## Choosing the biaxial strain in the (0001) plane for a target band gap in TiAsCl (P3m1)

This section looks for the biaxial strain in the (0001) plane that brings the band gap of TiAsCl (P3m1) to 1.23 eV within 0.02 eV. Each run is a G0W0@PBE calculation in ABINIT. Structure relaxation was done beforehand, using PBE+D3(BJ). Runs can only be done at the following settings: 0, +1, +2 and +3 %.

At 0 %, our first calculation gives 0.81 eV. The first run, at the outermost setting, gave a value that is too low. With that, the search can only move in one direction. Next comes +1 %, with a result of 0.97 eV. A linear estimate from the last two runs points to about +2.6 %. We take +3 %, the closest available setting, and get 1.22 eV. The result lies within the tolerance, which completes the search.